### How the pressure must be set to reach the wanted mean nearest-neighbour distance in FeCoNi2 (F-43m)

Find the pressure that brings the mean nearest-neighbour distance of FeCoNi2 (F-43m) to 2.428 Å within 0.002 Å. Calculations use PBE in VASP. The available settings are 0, 3, 6 and 9 GPa. Runs cannot be performed anywhere else.

Starting at 0 GPa, the calculation gives 2.441 Å. The current result is too high. Given that pressure usually brings the atoms closer together, 3 GPa is the sensible next choice, and it yields 2.429 Å. This falls within the tolerance, which ends the search.